## Elastic constant C33 across crystals that contain carbon and choice of a crystal with the wanted value

The aim is to identify, among 8 crystals that contain carbon, one with an elastic constant C33 of 765 GPa (within 20 GPa), calculating candidates one after another with PBEsol in the unnamed plane-wave code. Earlier calculations provide the formation energy of each candidate, as given in the table below.

```
candidate           formation energy (eV/atom)
Ta5NbC3 (P31m)                          -0.646
Nb2Si2CN (P4mm)                         -0.358
Ta3NbC4 (I4/mmm)                        -0.673
VAlC2 (R-3m)                            -0.033
TiZnCo6C2 (P4/mmm)                      -0.207
CuSeCN (P6_3mc)                          0.301
Ta2Mo2CN (I-4m2)                        -0.512
Ta2WCN2 (P3m1)                          -0.906
```

Earlier results for crystals that contain carbon show that those with a higher formation energy mostly have a lower elastic constant C33. This trend guided the choice of candidates.

First in line is Ta2Mo2CN, yielding 431 GPa.

Since the value falls short, a candidate with a lower formation energy comes next. That is Ta2WCN2 (-0.906 eV/atom), which gives 875 GPa.

The linear estimate based on the last two results is a formation energy of about -0.808 eV/atom. Of the candidates not yet calculated, Ta3NbC4 (-0.673 eV/atom) lies nearest and yields 779 GPa.

The search stops with Ta3NbC4, which gives 779 GPa and so meets the target.